**Finding the pressure that gives LaB6 (Pm-3m) a chosen volume per atom**

At which pressure does the volume per atom of LaB6 (Pm-3m) reach 9.77 Å³, to within 0.02 Å³? Calculations with WC in GPAW 26.7.0 are used to find out. Calculations can be run only at the following settings: 0, 2, 4, 6 and 8 GPa.

The search starts at 0 GPa. The result there is 10.08 Å³. The value so far is too high. Since pressure lowers the volume per atom, the next setting to try is 4 GPa, which gives 9.86 Å³.

From the last two runs, a linear estimate places the target near 5.6 GPa. The run at 6 GPa, the nearest available, yields 9.77 Å³. The result falls within the tolerance, so no further runs are needed. In all, three runs were made.